**Searching crystals that contain phosphorus for a given minimum direct gap**

Which of 15 crystals that contain phosphorus has a minimum direct gap of 2.08 eV, within 0.10 eV? The minimum direct gap is calculated with rSCAN in GPAW 26.7.0, one candidate at a time. All calculations used structures previously relaxed with PBEsol. The search is guided by the mean atomic mass, which is known for all candidates:

```
candidate          mean atomic mass (u)
Ga2AsP (C2/m)                        61
Ga2AsP (Cm)                          61
GaInP2 (P-4m2)                       62
Al4SbAs2P (Cm)                       51
AlInAsP (Pmm2)                       62
In4As3P (P-43m)                      89
Al3Ga2InP6 (Cm)                      43
Al3InP4 (P-4m2)                      40
KP2HO6 (R32)                         20
AlInSbP (P3m1)                       74
Al6AsP5 (P3m1)                       33
LiP2HO6 (R32)                        17
Ga3As2P (Imm2)                       65
AlP (zinc blende)                    29
GaAlP2 (Pmn2_1)                      40
```

For crystals that contain phosphorus, earlier results suggest that a higher mean atomic mass usually comes with a smaller minimum direct gap, so the choice follows that trend.

For Ga2AsP (Cm), chosen first, the result is 1.35 eV.

A candidate with a lower mean atomic mass should bring the value up. The next one is Al4SbAs2P, whose mean atomic mass is 51 u, and it gives 1.31 eV.

Against the rule of thumb, Al4SbAs2P lies further from the target than the previous candidate. Factors other than the mean atomic mass also play a part. The search continues. Since the value falls short of the target, we turn to a crystal with a lower mean atomic mass, Al6AsP5 (33 u). Its result is 2.61 eV.

The value is too high. Moving to a higher mean atomic mass, we calculate Al3Ga2InP6, whose mean atomic mass is 43 u, and obtain 2.03 eV.

Since this value is within the tolerance of the target, the crystal is the one sought, found after four runs.